The task here is to find, among 11 crystals that contain tin, a crystal whose density is 6.1 g/cm³ within 0.2 g/cm³. Each candidate is calculated in turn with SevenNet-0 in SevenNet.

For every candidate we already know the mean atomic mass, as given in the following table.

```
candidate	structure	mean atomic mass (u)
Cu5Au5Sn2	P2	128.3
SrSnO3	Imma	50.9
HfSn3O8	P-42m	55.2
Si2SnO6	C2	30.1
Ba6SnPbO2	Fm-3m	118.2
SnSiO4	P-3m1	35.1
Sn4TeSeS2	Pmmm	93.2
CaCuAuSn2	P2/c	107.6
Si5SnC6	P3m1	27.6
Zr2HfNi3Sn3	Imm2	99.2
Sr2TaSnO6	P4/mmm	57.1
```

Earlier results for crystals that contain tin show that those with a higher mean atomic mass mostly have a higher density. We use this to guide the choice among the candidates. The search opens with Si5SnC6, which gives 4.0 g/cm³. Too low. Following the rule of thumb, we move to a higher mean atomic mass and calculate HfSn3O8 (55.2 u), which gives 7.8 g/cm³. If the value changed linearly with the mean atomic mass, the target would lie at about 42.9 u. Of the candidates still open, SnSiO4 (35.1 u) is the closest, and it gives 2.6 g/cm³. Drawing a straight line through the last two results, we expect the target near a mean atomic mass of 48.6 u. The closest remaining candidate is SrSnO3 (50.9 u), which yields 6.1 g/cm³. This value lies within the tolerance of the target, so this crystal is the one we were looking for.